**Finding the strain along [0001] under uniaxial stress that sets the mean nearest-neighbour distance of Zn3GaInO6 (R3m)**

At what strain along [0001] under uniaxial stress does the mean nearest-neighbour distance of Zn3GaInO6 (R3m) reach 2.0112 Å, to within 0.0010 Å? We answer this with calculations using MACE-MPA-0 in MACE 0.3.16. The calculations can be carried out only at the following settings: 0, +1, +2 and +3 %.

The opening run is made at 0 %, and it returns 2.0036 Å.

Our value is too low at this stage. Since stretching a crystal usually moves its atoms apart, the next setting to try is +1 %, and it gives 2.0107 Å. This is within the tolerance, so the search stops here.